The goal is the biaxial strain in the (0001) plane that brings the density of Zr3Ag4Ge2 (P-62m) to 8.401 g/cm³, within 0.008 g/cm³. We calculate with PBE in VASP 6.6.1. For this question, the data set offers runs at -3, -2, -1 and 0 % and nowhere else.

The first run, at 0 %, gives 8.320 g/cm³. So far the result is too low. Because stretching a crystal usually lowers its density, the next run uses -2 % and obtains 8.406 g/cm³. This value falls within the tolerance of the target, so the search ends here after two runs.